## Matching a wanted volume per atom within crystals of space group P-6m2

Which of these 15 crystals of space group P-6m2 has a volume per atom of 35.21 Å³, within 0.90 Å³? We calculate the volume per atom one candidate at a time with rVV10 in the unnamed plane-wave code. The mean atomic mass of each candidate is already known and listed here.

| candidate | mean atomic mass (u) |
|---|---|
| NbSbSe4 | 88 |
| ReBrN | 93 |
| AlB5N6 | 14 |
| NbW2MoSe8 | 99 |
| Zr3WTe8 | 123 |
| ReMoS4 | 68 |
| GaAgSeS | 72 |
| ReAsBr | 114 |
| MnBN2 | 23 |
| In2BrN | 81 |
| InPbAsI2 | 130 |
| Al3BN4 | 18 |
| TiMo3S8 | 49 |
| MoSnSe4 | 88 |
| ZrNbTe2S2 | 84 |

We can use what is known for crystals of space group P-6m2. In earlier results, those with a higher mean atomic mass mostly had a larger volume per atom, so that is how we pick. Starting with ReAsBr, we get 20.39 Å³. That is too low, so the next pick has a higher mean atomic mass: InPbAsI2, at 130 u. It gives 42.26 Å³. Drawing a line through the last two points, the target sits near a mean atomic mass of 125 u. Zr3WTe8 comes closest with 123 u and gives 30.42 Å³. After three runs, the picture is this: the rule points to a mean atomic mass somewhere from 123 u to 130 u, and we have no untried candidate inside that range. The nearest result came from Zr3WTe8, with 30.42 Å³.